Using SIESTA with PBE, the search determines the thickness of a film with (001) faces at which the work function of VC (rock salt) equals 4.142 eV, within a tolerance of 0.004 eV. Calculations are limited to a fixed set of settings, namely 4.2, 8.3, 12.5 and 16.6 Å.

The first run, at 8.3 Å, gives 4.086 eV. As the result is too low and the direction of change is not yet known, the workflow tries 12.5 Å next and obtains 4.140 eV. The target is met at 12.5 Å, with 4.140 eV, and the workflow finishes after two runs.